The task here is to find the share of Sn replaced by Sb at which Ni4CuAgSn2 (P4/mmm) has a volume per atom of 13.288 Å³, allowing 0.008 Å³ either way. The calculations use LDA in SIESTA 5.4.2. I can only run the calculation at the following settings: 0, 25, 50, 75 and 100 %.

The first run, at 75 %, gives 13.320 Å³. The value so far is too high, but I do not yet know which way to go. A second run at 25 % gives 13.236 Å³.

A linear estimate based on the last two runs gives about 56 %. Since 50 % is the nearest setting available, I run it and find 13.286 Å³. The result is close enough to the target, so I end the search after three runs.